Our question concerns W5Mo2 (Fmmm): which biaxial strain in the (001) plane yields a strain normal to the plane of 1.1 % within 0.2 %? We proceed by running EAM calculations in LAMMPS. Since calculations could be done at -3, -1.5, +1.5 and +3 % only, the question must be answered among these values.

At +3 %, the starting point, the result is -2.5 %. Because a crystal that is stretched in a plane usually gets thinner across it and the current value is too low, the search moves to +1.5 %. The result there is -1.2 %. A linear estimate based on the last two results gives about -1.2 %. The closest setting available is -1.5 %, and there the result is 1.2 %. This lies within the tolerance, so 1.1 % counts as reached after three runs in total.

The following table summarises each run in turn, from first to last.

<table>
<tr><th>strain (%)</th><th>normal strain (%)</th></tr>
<tr><td>3</td><td>-2.5</td></tr>
<tr><td>1.5</td><td>-1.2</td></tr>
<tr><td>-1.5</td><td>1.2</td></tr>
</table>